The share of O replaced by S at which HfTi3O8 (Cmmm) reaches a set volume per atom

The task is to find the share of O replaced by S at which the volume per atom of HfTi3O8 (Cmmm) reaches 13.34 Å³, within 0.40 Å³. Calculations with WC in SIESTA 5.4.2 answer this. Calculations are available only at 0, 25, 50, 87.5 and 100 %.

The starting point is 0 %. There the value is 10.86 Å³. The first run used an extreme setting. Its value was too low. Only settings on one side remain. The next run uses 25 %. It gives 12.63 Å³.

The last step went the right way but not far enough. The next run is at 50 %, further on. It gives 14.58 Å³. The search ends without a match. The results for the adjacent settings 25 % and 50 % bracket the target of 13.34 Å³. Both miss the tolerance. The nearer result is 12.63 Å³, from 25 %. A straight line between them crosses the target at about 34 %.